## Finding the share of Si replaced by Sn at which Si3Ge3N8 (Pm) reaches a given lattice parameter c

Consider Si3Ge3N8 (Pm). Calculations with PBEsol+D3 in SIESTA 5.4.2 are used to find the share of Si replaced by Sn at which its lattice parameter c equals 8.5798 Å, to within 0.0400 Å. Runs are available only at 0, 33.3, 66.7 and 100 %, and no intermediate settings may be used.

A first calculation at 66.7 % yields 8.4419 Å. Because the value is too low and one point fixes no direction, we take a second point at 100 %, where we find 8.5836 Å. This is within the tolerance of the target, so the search ends here. Interpolation between the calculated points puts the setting for exactly 8.5798 Å at roughly 99.1 %.